Which of 14 crystals of space group I4/mmm has a Debye temperature of 823.4 K, within 30.0 K? Runs with PET-MAD-S 1.6 in UPET test one candidate at a time.

For each candidate, earlier calculations provide the volume per atom. These values are listed below.

```json
[
  {"candidate": "Ti2VCN2", "volume per atom (Å³)": 9.4},
  {"candidate": "Ta2NbW5", "volume per atom (Å³)": 16.6},
  {"candidate": "Ti2VC3", "volume per atom (Å³)": 9.8},
  {"candidate": "Zr2N2O", "volume per atom (Å³)": 17.8},
  {"candidate": "Y2Al5In", "volume per atom (Å³)": 20.0},
  {"candidate": "V2Ga", "volume per atom (Å³)": 13.7},
  {"candidate": "YSc2InN4", "volume per atom (Å³)": 12.6},
  {"candidate": "ScZn4", "volume per atom (Å³)": 15.9},
  {"candidate": "ScAl8Cu4", "volume per atom (Å³)": 14.5},
  {"candidate": "YFe2Si2", "volume per atom (Å³)": 14.7},
  {"candidate": "Ag3Pt", "volume per atom (Å³)": 16.7},
  {"candidate": "Na3Sb", "volume per atom (Å³)": 25.7},
  {"candidate": "Ba2HfSe4", "volume per atom (Å³)": 31.1},
  {"candidate": "Ti3VC4", "volume per atom (Å³)": 9.9}
]
```

Earlier data on crystals of space group I4/mmm: volume per atom and Debye temperature mostly move in opposite directions. So a larger volume per atom points to a lower Debye temperature. This guides the selection.

1. Run 1 is for Zr2N2O. It gives 389.5 K.
2. The last result is too low, so the search moves to a smaller volume per atom. Ti2VCN2 (9.4 Å³) gives 821.1 K.

The result is within the tolerance. This crystal is the answer. The search took two runs.